Sought: the biaxial strain in the (010) plane that gives MnCdSe2 (C2/m) a density of 6.44 g/cm³ ± 0.01 g/cm³. Method: PBEsol. Program: Quantum ESPRESSO. Calculations are available only at -1, -0.5, 0, +0.5 and +1 %.

At 0 %, the calculation yields 6.51 g/cm³. The result is too high. The next setting, +1 %, was taken on the side indicated by the fact that stretching a crystal usually lowers its density. It gave 6.45 g/cm³. This is within the tolerance of the target, and the search ends.